For Ge3N4 (P6_3/m), we seek the biaxial strain in the (0001) plane giving a mean nearest-neighbour distance of 1.851 Å, with a tolerance of 0.001 Å, from PBE calculations carried out in GPAW 26.7.0. Calculations are available only at -1.5, -1, -0.5 and 0 %.

The calculation at −1.5 %, the starting point, gives 1.846 Å.

The value so far is too low. Since stretching a crystal usually moves its atoms apart, the next run used −0.5 %, which gave 1.856 Å.

Drawing a straight line through the last two results gives about −1.00 % for the target. At −1 %, the nearest setting available, the result is 1.851 Å.

This value falls within the tolerance, and no further runs are needed.